### Crystals of four elements: looking for a given band gap

The task is to find which of 13 crystals of four elements has a band gap of 1.455 eV, within 0.080 eV. We calculate the band gap for one candidate at a time with PBE in FLEUR. All structures used here were first relaxed with r2SCAN.

Before starting, here is the mean atomic mass of every candidate, taken as known.

| candidate | structure | mean atomic mass (u) |
|---|---|---|
| Mg6TeSeO12 | R-3 | 27.22 |
| Pd3Pt2RuSi3 | Pm | 99.42 |
| YAl3InN5 | Imm2 | 35.47 |
| SrTi2PbO6 | Fm-3m | 48.65 |
| ZnCd2Te2Se | Imm2 | 104.06 |
| ZrHfTiN3 | C2/m | 59.93 |
| Hf2TaWN2 | P4mm | 124.96 |
| InCdS2Br | C2/m | 74.25 |
| MgGe2SnSb4 | Cm | 96.91 |
| SnPb5Se3S3 | Cm | 123.98 |
| AuPd2SnSb | P3m1 | 130.06 |
| V2Mo2Si5Ge3 | Amm2 | 54.34 |
| YScAl2N4 | Pmmm | 30.48 |

The choice is guided by what earlier results show for crystals of four elements: where the mean atomic mass is higher, the band gap is mostly smaller.

For AuPd2SnSb, the first crystal we try, the result is 0.000 eV.

We are below the target. The next crystal, InCdS2Br, has a lower mean atomic mass (74.25 u) and gives 1.443 eV.

With this result, the crystal we were after has been found.